## Phonon-limited hole mobility at 300 K across the stress of MgSe (rock salt) as a function of strain along [110] under uniaxial stress

Calculations with PBEsol in Quantum ESPRESSO 7.5 are used to find a suitable strain along [110] under uniaxial stress for MgSe (rock salt). The target is a phonon-limited hole mobility at 300 K across the stress of 45.13 cm²/(V s). The tolerance is 2.00 cm²/(V s). For the mobility, the bands were fitted to HSE06 in VASP, and the electron–phonon couplings come from a GGA in Quantum ESPRESSO. Only the settings -1.5, 0, +1.5 and +3 % are available for runs.

At 0 %, the first run gives 23.87 cm²/(V s). The result lies below the target. The direction of change is not yet known. The next run, at +1.5 %, gives 45.53 cm²/(V s).

This meets the tolerance. The workflow ends the search. Interpolation gives about +1.47 % as the setting for exactly 45.13 cm²/(V s).